Calculations with r2SCAN in the unnamed plane-wave code are used to locate the biaxial strain in the (10-10) plane at which CoPtO2 (R-3m) has a volume per atom of 10.62 Å³, within 0.03 Å³. Calculations are available only at -1.5, 0, +1.5 and +3 %.

At 0 %, the starting point, the value is 10.23 Å³. So far the value is too low. It is known that stretching a crystal usually gives it more volume. The next run accordingly used +1.5 % and obtained 10.42 Å³.

From a linear estimate through the last two points, the target lies at about +3.1 %. The next run therefore uses +3 % and gives 10.61 Å³. This result, 10.61 Å³ at +3 %, meets the target of 10.62 Å³, so the search ends after three runs.